**Finding the biaxial strain in the (001) plane that gives Si3GeSnPbN8 (Pm) a chosen volume per atom**

At which biaxial strain in the (001) plane does the volume per atom of Si3GeSnPbN8 (Pm) reach 12.320 Å³, to within 0.030 Å³? We answer this with PET-MAD-S 1.6 calculations in UPET 0.3.1. Runs are possible only at the following settings: -2, -1, 0, +1 and +2 %.

At 0 %, the first result is 12.638 Å³. So far the result is too high, and stretching a crystal usually gives it more volume. That points to -2 % as the next setting. It gives 12.324 Å³. This is within the tolerance, so the search ends here.